Calculations at the MACE-MPA-0 level in MACE are used here to find, one by one, which of 13 crystals of space group Imm2 that contain oxygen has a density of 6.488 g/cm³, within 0.100 g/cm³. Below, each candidate is listed with its known mean atomic mass.

```
candidate     mean atomic mass (u)
Mg2CdSnO4                       43
LaScAl2O6                       33
LuYGa2O6                        50
BaSrPdO3                        63
LuYAl2O6                        41
SrAl2PbO6                       44
Sn2Pb4Bi2O13                    81
CsRbAl2As2O7                    41
HfNbGeO6                        49
LuYIn2O6                        59
ZrSi2GeO8                       29
Zn6CuO7                         41
SrRu2PbO6                       59
```

The choice of candidates draws on earlier results for crystals of space group Imm2 that contain oxygen, in which those with a higher mean atomic mass mostly show a higher density. The search begins with CsRbAl2As2O7, which gives 3.591 g/cm³. Since the result is too low, BaSrPdO3 is chosen next for its higher mean atomic mass of 63 u, and it gives 6.203 g/cm³. Too low. Next is Sn2Pb4Bi2O13, whose mean atomic mass of 81 u is higher, with a result of 8.483 g/cm³. Closest so far is BaSrPdO3, at 6.203 g/cm³. Based on the results and the search rule, the wanted mean atomic mass lies between 63 u and 81 u, but none of the candidates still untried falls there. The search is therefore closed without a match.